Goal: the strain along [010] under uniaxial stress that brings the uniaxial stress of TiSi (Pnma) to 2.40 GPa, within 0.20 GPa. Each run is a calculation with r2SCAN in the unnamed plane-wave code. The setup allows runs at -1, -0.5, +0.5 and +1 %, with no settings in between or beyond these.

At −0.5 % the result is −1.14 GPa. So far the result is too low. It is known that more stretching needs more tensile stress. That points to +1 % as the next setting, and it gives 2.28 GPa. The result is within the tolerance, so no further runs are needed. The search took two runs in total.